Films with (10-10) faces that contain arsenic: search for a set ionisation energy

The aim was to find which of 9 films with (10-10) faces that contain arsenic had an ionisation energy of 3.24 eV, within 0.10 eV. The ionisation energy was calculated with PBEsol in GPAW, one candidate at a time. The following table gives the band gap of the candidates, as found in earlier calculations.

| candidate | crystal structure | film | band gap (eV) |
|---|---|---|---|
| AlAs(10-10) | wurtzite | 17.4 Å | 1.466 |
| Zn6As3BrCl2(10-10) | P31m | 6.2 Å | 1.442 |
| AlGa3In2As6(10-10) | P31m | 18.4 Å | 0.708 |
| Ga6SbAs5(10-10) | P31m | 6.1 Å | 0.649 |
| K2Sn2AsP(10-10) | – | 7 Å, P at the surface | 0.425 |
| NaSrAs(10-10) | P-62m | 6.7 Å | 0.299 |
| K2HgAs(10-10) | P6_3/mmc | 9.0 Å | 0.176 |
| KSnAs(10-10) | P6_3mc | 7.1 Å | 0.438 |
| In3Sb2As(10-10) | – | 12 Å, As at the surface | 0.513 |

Earlier results for films with (10-10) faces that contain arsenic had shown that those with a larger band gap mostly had a higher ionisation energy. This guided the choice of candidates.

1. The search started with K2HgAs(10-10), for which the result was 2.40 eV.
2. The value lay below the target. KSnAs(10-10), with a larger band gap of 0.438 eV, was calculated next and gave 3.22 eV.

This was the crystal that had been looked for, and the search ended.